The transverse strain of SrCu2O3 (Cmmm) is to be brought to 0.265 %, with a tolerance of 0.030 %, by varying the strain along [001] under uniaxial stress. All values are obtained from MACE-MPA-0 calculations in MACE. Calculations can be carried out at the following settings only: -3, -1.5, +1.5 and +3 %.

A starting value of -0.235 % is obtained at +3 %. The next setting is fixed by the observation that a crystal that is stretched in one direction usually shrinks across it. As the present value is too low, the run is made at +1.5 %. It gives -0.122 %.

A straight-line estimate from the last two runs gives approximately -3.6 %. The nearest possible setting, -3 %, is taken, and a value of 0.276 % results. The target of 0.265 % is thus met within the tolerance, and the search is complete after three runs.

For reference, every run is summarized below in the order of execution.

| strain (%) | transverse strain (%) |
|---|---|
| 3 | -0.235 |
| 1.5 | -0.122 |
| -3 | 0.276 |